# Search over pressure for a target volume per atom in YCuSO (Pmm2)

At which pressure does the volume per atom of YCuSO (Pmm2) come to 14.69 Å³, within 0.10 Å³? Calculations with AM05+U in VASP 6.6.1 are used to answer this. Runs are possible at 0, 5, 10, 15 and 20 GPa only, so the answer has to be one of these settings.

The search begins at 0 GPa, with a result of 16.72 Å³.

So far the result is too high, and because pressure lowers the volume per atom, the search moves to 5 GPa. There the calculation gives 15.90 Å³.

Further along in the same direction, the run at 15 GPa gives 14.72 Å³.

This is within the tolerance, and the search ends after three runs.